### Tuning the Fermi velocity of TiTaN2 (P4/mmm) by biaxial strain in the (001) plane

This search varies the biaxial strain in the (001) plane for TiTaN2 (P4/mmm). The target is a Fermi velocity of 8.793 ×10⁵ m/s, give or take 0.030 ×10⁵ m/s. The calculations use LDA in VASP. We can run at 0, +0.8, +1.6 and +2.4 %. No other settings are possible.

We start at 0 %. The result is 8.931 ×10⁵ m/s.
The first run sat at the edge of the available settings. Its value came out too high. All remaining candidates lie on one side, and +1.6 % is next. It yields 8.596 ×10⁵ m/s.
By a linear estimate, the target lies at about +0.66 %. The next run is at +0.8 %, the nearest available setting. It yields 8.778 ×10⁵ m/s.
This is close enough to the target of 8.793 ×10⁵ m/s. The search is complete.